In this example we ask which of 11 crystals that contain cadmium has a Debye temperature of 281.07 K, within 8.00 K. The Debye temperature is calculated for one candidate at a time, using AM05 in SIESTA 5.4.2. The following table lists the known mean atomic mass of each crystal.

```
candidate   structure  mean atomic mass (u)
Ga2CdS4           I-4                    54
RbKCd2F6        Fm-3m                    46
InCd2AgSe4      I-42m                    95
CdS          wurtzite                    72
ZnCdSn2O6          R3                    51
CdTe         wurtzite                   120
Mg2ZnCdO4          Pm                    36
Ga2CdO4           I-4                    45
Zn2CdHgS4          Cm                    72
CsRbCd2Br6      Fm-3m                    92
Cd2TeSe          P3m1                   108
```

To choose among the candidates, we can draw on earlier results for crystals that contain cadmium. In these, crystals with a higher mean atomic mass mostly have a lower Debye temperature.

Our starting candidate is Mg2ZnCdO4, whose Debye temperature is found to be 389.80 K. The result exceeds the target. Following the rule of thumb, we move to a higher mean atomic mass and calculate CdS, whose mean atomic mass is 72 u. The result is 214.98 K. The last two results define a straight line, which reaches the target at a mean atomic mass of approximately 58 u. The remaining candidate nearest to this is Ga2CdS4, with 54 u, and it gives 276.20 K. Since the value lies within the tolerance, this is the crystal we set out to find. In total the search required three runs.